AlGa5P6 (Cm): the strain along [010] under uniaxial stress that gives a band gap of 1.59 eV within 0.01 eV is sought. Each run uses PBEsol in GPAW 26.7.0. These calculations start from structures relaxed with PBE. Runs are possible only at -3, -2, -1 and 0 %.

First run at -3 % gives 1.31 eV. Starting at an end of the range gave a value that was too low. That leaves settings on one side only. The next run uses -1 % and gives 1.51 eV. A straight line through the last two runs reaches the target near -0.2 %. Nearest available setting 0 % gives 1.59 eV. Close enough to the target of 1.59 eV. Search finished.